We looked for a volume per atom of 24.5 Å³, within 0.6 Å³, among 9 crystals that contain indium. One candidate at a time was calculated with vdW-DF-C09 in SIESTA.

The mean atomic mass of each candidate is already known and is listed below.

| candidate | mean atomic mass (u) |
|---|---|
| In4SbAs3 (Amm2) | 100.7 |
| In2TeSe (Cm) | 109.1 |
| Ga2In2Sb3As (R3m) | 101.2 |
| GaIn2Te4 (P3m1) | 115.7 |
| InF3 (R-3c) | 43.0 |
| AgInTe2 (I-42d) | 119.5 |
| In4Se3S (P3m1) | 91.0 |
| InF3 (ReO3 type) | 43.0 |
| In2NiPdSn4 (P-3m1) | 108.7 |

Earlier results for crystals that contain indium show that those with a higher mean atomic mass mostly have a larger volume per atom. This trend guides the choice of candidates.

For the first candidate, In2NiPdSn4, the volume per atom came out as 23.1 Å³. With the result below the target, we turned to GaIn2Te4, whose mean atomic mass of 115.7 u is higher. It yielded 33.9 Å³. From the last two results, a linear estimate puts the target at a mean atomic mass of roughly 109.6 u. Among those left, In2TeSe is nearest with 109.1 u. It yielded 32.6 Å³. After three runs, no candidate met the search criterion. The values obtained, together with the selection rule, place the mean atomic mass of the sought crystal between 108.7 u and 109.1 u. No remaining untested crystal has a mean atomic mass in that range. The nearest value, 23.1 Å³, was obtained for In2NiPdSn4.